The aim here is to identify, among 12 crystals that contain calcium, a crystal whose formation energy equals -2.97 eV/atom within 0.10 eV/atom. Candidates are calculated one after another with PBE in CP2K.

The candidates, together with their volumes per atom from earlier calculations, are listed below.

```
candidate,structure,volume per atom (Å³)
BaCaTi2O6,Fm-3m,12.523
SrCa3As2H2,Fmmm,23.621
CaZrNbPbO6,F-43m,13.891
CaLiGaAs2,P3m1,22.001
BaCaTi4Pb2O12,Amm2,13.831
CaTi4O8,R-3m,13.387
Ca2Sb,I4/mmm,32.181
CaMgZn4As4,P2/m,20.790
Ca2ZrTiO6,I4/m,12.531
BaCaO2,P4/mmm,18.953
BaCaZr2O6,Amm2,14.942
Ca2TiSbO6,P4/mmm,13.274
```

For crystals that contain calcium, earlier results suggest that a larger volume per atom usually accompanies a higher formation energy, and the candidates are chosen with this in mind.

The first candidate is CaLiGaAs2, for which the formation energy comes out as -0.77 eV/atom.

This result is too high, so a crystal with a smaller volume per atom is taken next: BaCaTi2O6, with a volume per atom of 12.523 Å³. It gives -3.06 eV/atom.

With this value, the crystal meets the target of -2.97 eV/atom and the search is complete after two runs.